We had 9 crystals that contain nitrogen and wanted one with an effective electron mass of 0.67 mₑ, give or take 0.02 mₑ. Each candidate took its own TASK calculation in VASP, one after the other. We did not relax the structures in these runs. That had been done beforehand with HSE06. The table below gave the minimum direct gap for every candidate, taken from earlier calculations.

```
candidate         minimum direct gap (eV)
ScBN2 (R3m)                          3.60
AlBN2 (R3m)                          5.23
GaBN2 (R3m)                          4.45
ScAlIn2N4 (Cmmm)                     2.06
MgAlNO (Pmc2_1)                      5.17
YAlIn2N4 (Cmmm)                      1.38
InBN2 (R3m)                          1.64
ZnAlNO (Pmc2_1)                      3.79
Si2N2O (Cmc2_1)                      7.41
```

Earlier work on crystals that contain nitrogen had shown that a larger minimum direct gap mostly meant a larger effective electron mass, so we chose accordingly. The search began with ScBN2, at 1.36 mₑ. With the result above the target, we chose YAlIn2N4, which had a smaller minimum direct gap at 1.38 eV, and got 0.16 mₑ. From the last two results, a straight line gave about 2.32 eV as the minimum direct gap to aim for. Among the remaining crystals ScAlIn2N4 was closest, at 2.06 eV, and it gave 0.19 mₑ. We stopped the search without a match. Going by the rule that guided it and what we had already computed, the minimum direct gap had to land between 2.06 eV and 3.60 eV to reach 0.67 mₑ. No candidate we hadn't tried yet sat in that window. Of everything we ran, ScAlIn2N4 came closest, with 0.19 mₑ.